At which biaxial strain in the (010) plane does the density of Ba3B2As4 (P2_12_12_1) come to 4.47 g/cm³, within 0.01 g/cm³? We answer this with SevenNet-l3i5+D3(BJ) calculations in SevenNet 0.13.0. Calculations can be run at -2, -1, 0, +1 and +2 % and at no other settings.

We start at 0 % and obtain 4.42 g/cm³. The value so far is too low. Since stretching a crystal usually lowers its density, the next run used -2 %, which gave 4.52 g/cm³.

By a straight line through the last two points, the target lies near -1.0 %. At -1 %, the closest available, the result is 4.47 g/cm³. The target, 4.47 g/cm³, is met within tolerance. Search complete.